Calculations with r2SCAN in VASP are used to establish the share of F replaced by H that gives SrF2 (fluorite) a maximum zone-centre vibration frequency of 361.3 cm⁻¹, to within 30.0 cm⁻¹. Runs are limited to the following settings: 0, 37.5, 50, 87.5 and 100 %.

The first run, at 87.5 %, gives 1022.3 cm⁻¹. As the result is too high and a single run does not indicate the direction, a second calculation is performed at 37.5 %, yielding 917.3 cm⁻¹. Since the target was approached but not reached, the search is continued to 0 %, where 354.3 cm⁻¹ is obtained. The result agrees with the target, 361.3 cm⁻¹, to within the tolerance. The search is therefore stopped.